Matching a wanted volume per atom within crystals of space group R3

The task is to find, among 14 crystals of space group R3, one with a volume per atom of 11.31 Å³ (within 0.40 Å³). Candidates are calculated one by one using PBEsol in VASP.

Already known for all candidates is the mean atomic mass, listed below.

```
candidate,mean atomic mass (u)
ZrZn2GeO6,39.06
Al2RuBiO6,46.00
HfCdCuSnO6,56.91
Al4NiPt3,93.98
TiMnCo2O6,31.67
Gd2AlGaO6,50.72
Al9Co4Ni2,39.73
Ga5InAs6,76.08
AlGa5P6,46.79
MgHfZnSnO6,48.29
TiFe2BiO6,46.45
Ti2MnPdO6,35.31
Cd2GePbO6,60.06
MgTiSb2S6,50.81
```

Earlier results for crystals of space group R3 show that those with a higher mean atomic mass mostly have a larger volume per atom. We use this to choose the next candidate. The search opens with Ga5InAs6, whose volume per atom is 23.54 Å³. That is above the target. A crystal with a lower mean atomic mass should help, so TiMnCo2O6 (31.67 u) is next, giving 9.48 Å³. Drawing a straight line through the last two results, the target should lie near a mean atomic mass of 37.45 u. The closest remaining candidate is ZrZn2GeO6 (39.06 u), which gave 10.61 Å³. By a linear estimate, the target needs a mean atomic mass of about 43.64 u. Among the remaining crystals, Al2RuBiO6 is closest at 46.00 u. Its result is 10.44 Å³. With Al2RuBiO6 the result moved further from the target, so the mean atomic mass is only a rough guide. We continue. Since the result is too low, we turn to MgHfZnSnO6, which has a higher mean atomic mass (48.29 u). It gives 11.32 Å³. That matches 11.31 Å³ within the tolerance, so this is our crystal.